Which of 12 crystals of the CsCl type that contain magnesium has a density of 4.440 g/cm³, within 0.200 g/cm³? The density is calculated for one candidate at a time, with PBEsol in Quantum ESPRESSO. The mean atomic mass is already known for each candidate and is listed below.

| candidate | mean atomic mass (u) |
|---|---|
| MgMn | 39.6 |
| LiMg | 15.6 |
| MgTi | 36.1 |
| MgCu | 43.9 |
| YMg | 56.6 |
| MgAg | 66.1 |
| MgAu | 110.6 |
| MgHg | 112.4 |
| MgRh | 63.6 |
| MgZn | 44.8 |
| LaMg | 81.6 |
| MgO | 20.2 |

Since earlier results for crystals of the CsCl type that contain magnesium show that a higher mean atomic mass mostly comes with a higher density, the candidates are chosen with this in mind.

Starting with MgAg, the density is found to be 6.208 g/cm³. Too high. We move to a lower mean atomic mass and take MgZn, whose mean atomic mass is 44.8 u. The result is 4.332 g/cm³. This crystal is therefore the one that was sought, and the search ends here.